Among 12 crystals that contain sulfur, the search looks for one with a minimum direct gap of 7.652 eV, within 0.100 eV. Each candidate is calculated separately with PBE0@PBE in GPAW. These calculations start from structures relaxed with another method, PBE. The table below gives the known mean atomic mass for every candidate.

```
candidate         mean atomic mass (u)
MgCd2SeS2 (P3m1)                    65
Ca2SeS (P-6m2)                      48
Al2S3 (P6_1)                        30
NaYS2 (R-3m)                        44
NaLiNbPS6 (R3)                      35
ZrHfS4 (Pmmn)                       66
Zn3HgSeS3 (P3m1)                    71
Zn3TeSeS (P3m1)                     72
Cs2Al2SO3 (R-3m)                    50
Zr3HfS8 (Amm2)                      59
Na2SO4 (Fddd)                       20
LiYSO (P3m1)                        36
```

In crystals that contain sulfur, the minimum direct gap is mostly smaller when the mean atomic mass is higher, as earlier results show. The search uses this trend to pick candidates.

The first run, for Al2S3, yields a minimum direct gap of 5.024 eV.

To raise the result, the search moves to a lower mean atomic mass, choosing Na2SO4 (20 u). Its result is 7.598 eV.

The result is close enough to the target, and the search stops at this crystal.